On the strain along [0001] under uniaxial stress required for a given Fermi velocity of TiCrC2 (R-3m)

The task is to find the strain along [0001] under uniaxial stress at which the Fermi velocity of TiCrC2 (R-3m) reaches 2.662 ×10⁵ m/s, within 0.009 ×10⁵ m/s. This is answered by calculations with PBE in VASP. Calculations can be carried out only at the following settings: -3.6, -2.4, -1.2 and 0 %.

Starting at 0 %, the calculation gives 2.718 ×10⁵ m/s. The first run, at the extreme setting, gave a value that was too high, which leaves only one direction open. The run at -1.2 % comes next and yields 2.664 ×10⁵ m/s. This lies within the tolerance of the target value, and no further runs are needed.